The work function of films that contain antimony and a search for a set value

We look for a crystal among 15 films that contain antimony with a work function of 4.09 eV. A result within 0.05 eV counts. Each candidate is calculated on its own with PBE in VASP.

The following table gives the mean nearest-neighbour distance of every candidate, taken from earlier calculations.

```
candidate            crystal structure                     film  mean nearest-neighbour distance (Å)
PtSb2(10-10)                     P-3m1                   13.8 Å                                2.667
FeSb2(010)                        Pnnm                    9.8 Å                                2.563
Fe2Sb3P(010)                         –   13 Å, P at the surface                                2.409
LiPd2Sb(110)                   Heusler                   11.3 Å                                2.686
PdBiSb(010)                        P-1                   10.9 Å                                2.767
LaSb(001)                    rock salt                    6.5 Å                                3.209
Ga2Ni3Sb2(110)                    C2/m                    7.3 Å                                2.402
Mn2BiSb(11-20)                   P-6m2                    8.4 Å                                2.745
ZnSiSb2(11-20)                    P3m1                    6.5 Å                                2.573
LaYSb2(11-20)                     R-3m                    6.8 Å                                3.096
Ni2SbTe2(11-20)               P6_3/mmc                    5.8 Å                                2.512
SnPb2Sb3(100)                        –   9 Å, Pb at the surface                                3.060
Cu3Ag2Au3Sb4(10-10)                  –  11 Å, Ag at the surface                                2.657
Ba4BiSb(100)                      I4mm                    5.3 Å                                3.500
SrCu2Sb2(100)                   P4/nmm                    6.9 Å                                2.776
```

For films that contain antimony, earlier results show that the mean nearest-neighbour distance and the work function mostly move in opposite ways. So a larger mean nearest-neighbour distance points to a smaller work function. I chose candidates with this in mind.

Our first candidate is LaYSb2(11-20), with a calculated work function of 3.68 eV.

The value is too low, so the next crystal needs a smaller mean nearest-neighbour distance. We try SrCu2Sb2(100) (2.776 Å) and get 4.08 eV.

The value is close enough to 4.09 eV. This crystal is the answer.